# Candidate search by density across crystals of space group P6_3/mmc

Target: a density of 4.16 g/cm³, within 0.40 g/cm³, among 14 crystals of space group P6_3/mmc. Each candidate is calculated in turn with PBEsol in VASP.

Already available for all candidates is the mean atomic mass, shown below.

| candidate | mean atomic mass (u) |
|---|---|
| Cs3AgS | 107.7 |
| PtRu2 | 132.4 |
| Al3BC3 | 18.3 |
| Hf4VN3 | 100.9 |
| V2GeC | 46.6 |
| HfPbO3 | 86.7 |
| Zr2InB | 77.0 |
| CaIn2P2 | 66.3 |
| CoCuSn | 80.4 |
| AlCN2 | 16.8 |
| LiTaSe2 | 86.5 |
| V2SnC | 58.2 |
| Mg2AsTe2 | 75.7 |
| Al3Sn | 49.9 |

Earlier results for crystals of space group P6_3/mmc show that those with a higher mean atomic mass mostly have a higher density. This guides the choice of candidates.

Run 1: LiTaSe2, with 8.18 g/cm³.

Too high. Moving to a lower mean atomic mass, the next candidate is Al3Sn (49.9 u), which gives 4.35 g/cm³.

The crystal meets the requirement, so no further candidates are checked. Total: two runs.